Calculations with Stillinger-Weber in LAMMPS are used to determine the biaxial strain in the (0001) plane at which the volume per atom of ZnCd5S6 (P3m1) equals 24.13 Å³, within 0.03 Å³. Calculations are available only at the following settings: -1, -0.5, 0, +0.5 and +1 %.

Starting at -1 %, the calculation returns 23.54 Å³. It is known that stretching a crystal usually gives it more volume. As the value was too low, the search moved to 0 %, and the result was 23.88 Å³. The result approached the target without reaching it. The next run, at +0.5 %, continues in that direction and gives 24.06 Å³. The last step went in the right direction but not far enough. The next run, further on at +1 %, gives 24.23 Å³. The search ends without a match. The settings +0.5 % and +1 % are adjacent, and their results bracket the target of 24.13 Å³, yet both fall outside the tolerance. The closest result, 24.06 Å³, belongs to +0.5 %. A straight line between the two results meets the target at approximately +0.71 %.